Calculations with SevenNet-0 in SevenNet 0.13.0, made one candidate at a time, are used to find which of 13 crystals of space group Pmn2_1 reaches a Debye temperature of 408.2 K, within 9.0 K. Here are the candidates alongside their mean nearest-neighbour distance, as found in earlier calculations.

| candidate | mean nearest-neighbour distance (Å) |
|---|---|
| PdRuSiGe | 2.44 |
| FePI | 2.40 |
| InNi2Sb | 2.59 |
| CoPtSiGe | 2.36 |
| NbHN | 1.81 |
| In2SeS | 2.61 |
| AlCuSe2 | 2.37 |
| HfNF | 2.12 |
| NbNF | 2.07 |
| ScInN2 | 2.13 |
| Ti2Pd2SiGe | 2.52 |
| Ti2Pt2SiGe | 2.53 |
| HfNiSi2 | 2.48 |

Looking at earlier results for crystals of space group Pmn2_1, a larger mean nearest-neighbour distance generally comes with a lower Debye temperature. This trend, limited to crystals of space group Pmn2_1, shapes the search.

For FePI, the first crystal calculated, the Debye temperature is 288.8 K.

The last result is too low. Going to a smaller mean nearest-neighbour distance means HfNF, with 2.12 Å, and its result is 341.7 K.

Since the value is below the target, a crystal with a smaller mean nearest-neighbour distance comes next. NbNF, whose mean nearest-neighbour distance is 2.07 Å, yields 417.2 K.

This is the crystal being sought, so the search ends here.